## A target Young's modulus among crystals that contain scandium

The search covers 12 crystals that contain scandium and seeks a Young's modulus of 216.0 GPa, within 10.0 GPa. Each step is one PET-OMAD-S calculation in UPET. Known formation energies of the candidates, from earlier calculations:

| candidate | structure | formation energy (eV/atom) |
|---|---|---|
| MgSc3B8 | P6/mmm | -0.70 |
| Sc2GeTe4 | Cccm | -0.80 |
| Sc5AlN6 | R32 | -1.83 |
| Sc2GeS4 | Cccm | -1.41 |
| ScTi2N3 | Immm | -2.01 |
| Y2ScInN4 | Cm | -1.39 |
| ScVSiGe | P2_1 | -0.59 |
| Sc2AlGaN4 | P4/mmm | -1.31 |
| ScAgSeS | R3m | -1.14 |
| ScGa4InN6 | Cm | -0.66 |
| Lu2Mg3Sc | P-3m1 | -0.01 |
| Sc7AlN8 | Cmmm | -1.97 |

The choice uses a trend from earlier results for crystals that contain scandium: where the formation energy is higher, the Young's modulus is mostly lower. First candidate: ScTi2N3, with 412.6 GPa. The result is above the target. A higher formation energy is needed, so ScAgSeS (-1.14 eV/atom) comes next and gives 32.9 GPa. By a straight line through the last two points, the target lies near a formation energy of -1.56 eV/atom. Sc2GeS4, with -1.41 eV/atom, comes closest and gives 105.4 GPa. A linear estimate puts the target at a formation energy of about -1.82 eV/atom. Sc5AlN6, at -1.83 eV/atom, is the nearest remaining candidate and gives 198.1 GPa. Linear estimate from the last two results: formation energy about -1.91 eV/atom. The nearest remaining candidate, Sc7AlN8 at -1.97 eV/atom, gives 380.1 GPa. All five runs are done, and none gives the wanted crystal. By the search rule and the results, its formation energy should be between -1.97 eV/atom and -1.83 eV/atom, but no untried candidate falls there. The closest result was 198.1 GPa, for Sc5AlN6.